Here the question is which of 9 elemental crystals gives a shear modulus of 49 GPa. A deviation of 8 GPa is allowed. The shear modulus is calculated candidate by candidate, using WC in SIESTA. Earlier calculations give the volume per atom of each candidate. The table lists them.

```json
[
  {"candidate": "W", "structure": "bcc", "volume per atom (Å³)": 15.8},
  {"candidate": "Fe", "structure": "hcp", "volume per atom (Å³)": 9.9},
  {"candidate": "In", "structure": "I4/mmm", "volume per atom (Å³)": 26.2},
  {"candidate": "Ag", "structure": "P6_3/mmc", "volume per atom (Å³)": 16.9},
  {"candidate": "Sn", "structure": "Pm-3m", "volume per atom (Å³)": 28.4},
  {"candidate": "Ge", "structure": "diamond", "volume per atom (Å³)": 23.5},
  {"candidate": "Na", "structure": "bcc", "volume per atom (Å³)": 36.4},
  {"candidate": "Ta", "structure": "bcc", "volume per atom (Å³)": 17.7},
  {"candidate": "C", "structure": "diamond", "volume per atom (Å³)": 5.7}
]
```

Among elemental crystals, a larger volume per atom mostly goes with a lower shear modulus. Earlier results show this. We use it to pick the next candidate.

1. The search begins with Sn. The shear modulus is 14 GPa.
2. The value falls short. So the search moves to a smaller volume per atom. Next is In, with 26.2 Å³. It yields 3 GPa.
3. This step went the wrong way. In was chosen for its volume per atom, but the result moved away. The volume per atom alone does not decide. The search continues. Since the result is below the target, I picked a crystal with a smaller volume per atom, Ta with 17.7 Å³, and got 69 GPa.
4. A linear estimate from the last two results gives a volume per atom of about 20.3 Å³. Ge is nearest among those left. Its volume per atom is 23.5 Å³, and it gives 45 GPa.

The search ends here. This crystal is the one sought.